Among 8 sheets that contain silicon, which one has an ionisation energy of 5.246 eV, within 0.040 eV? Calculations with PBE in the unnamed code check one candidate at a time.

The table below gives the mean nearest-neighbour distance for each candidate. The values come from earlier calculations.

| candidate | mean nearest-neighbour distance (Å) |
|---|---|
| Au2HgSiS4 | 2.255 |
| FeAu2SiS4 | 2.237 |
| SiSe2 | 2.298 |
| Si2Se3S | 2.227 |
| ZnAu2SiS4 | 2.236 |
| HfTiSi2Te8 | 2.687 |
| SiS2 | 2.145 |
| MgAu2SiS4 | 2.245 |

The rule for sheets that contain silicon is simple. A larger mean nearest-neighbour distance mostly comes with a lower ionisation energy. So mean nearest-neighbour distance guides the search.

1. First candidate: FeAu2SiS4. Result: 4.958 eV.
2. Too low. Next is Si2Se3S, whose mean nearest-neighbour distance is smaller (2.227 Å). The result is 6.014 eV.
3. Too high. Next is ZnAu2SiS4, whose mean nearest-neighbour distance is larger (2.236 Å). The result is 5.267 eV.

This crystal matches the target. The search ends.